The question here is at which pressure the volume per atom of Ba2CuSe3 (P-6) reaches 34.293 Å³, within 0.300 Å³, and we answer it with r2SCAN calculations in the unnamed plane-wave code. Keep in mind, though, that runs are possible at 0, 1.5, 3 and 4.5 GPa and nowhere in between.

Our opening run at 0 GPa yields 39.435 Å³.

What we have so far is too high. Physics helps here: pressure lowers the volume per atom. Following that, the next setting is 3 GPa, and it gives 35.809 Å³.

Drawing a straight line through the last two points puts the target near 4.3 GPa, so we go to 4.5 GPa, the closest available setting, and get 34.423 Å³.

So we have hit the target of 34.293 Å³ within the tolerance, and it took three runs in total.